What thickness of a film with (11-20) faces gives Hf3N2 (R-3m) the wanted density of states near the Fermi level

Aim of these runs: find the thickness of a film with (11-20) faces at which the density of states near the Fermi level of Hf3N2 (R-3m) comes to 0.49 states/eV per atom within 0.01 states/eV per atom. Method: PBEsol, program: the unnamed code. Runs are possible at 6.4, 8, 9.6 and 11.2 Å only, so I have to work with those points.

First run at 6.4 Å: 0.70 states/eV per atom.

The first run already sat at an end of the available settings and gave a value that is too high. Only one direction is left to try. I took 9.6 Å, which gives 0.49 states/eV per atom.

That is inside the tolerance, and I need no further runs.